I looked for the pressure that brings the lattice parameter c of Au3PtSn2Bi2 (P3m1) to 11.55 Å, within 0.01 Å, using SevenNet-l3i5 in SevenNet and trying one setting after another. Bear in mind that the calculations can be set up at 0, 0.5, 1 and 2 GPa and at no other settings.

The first setting was 0 GPa, with a result of 11.65 Å. The value so far was too high, and since pressure usually shortens the lattice parameters, the next setting had to lie on the side that corrects this. I chose 0.5 GPa, which gave 11.63 Å.

A straight line through the last two runs reaches the target at about 2.50 GPa, and the nearest setting available is 2 GPa, which gave 11.55 Å. Since this lies within the tolerance, the search was complete after three runs.